We look for the pressure that brings the lattice parameter a of Si3GeC2 (P3m1) to 2.9647 Å, within 0.0020 Å, using LDA calculations in CP2K. Each candidate setting must come from this list: 0, 1.5, 3 and 4.5 GPa.

The first run, at 0 GPa, gives 2.9879 Å.

The current value is too high. It is known that pressure usually shortens the lattice parameters, so the search shifts to 1.5 GPa and finds 2.9784 Å.

A linear estimate from the last two results points to about 3.7 GPa. We run the closest setting, 3 GPa, and get 2.9689 Å.

We continue in the same direction to 4.5 GPa and obtain 2.9596 Å.

The target of 2.9647 Å falls in the gap between neighbouring settings 3 GPa and 4.5 GPa, and both results miss it by more than the tolerance. The search therefore settles on the nearer one, 3 GPa, with 2.9689 Å, and notes that a straight line between the two results meets the target at about 3.7 GPa.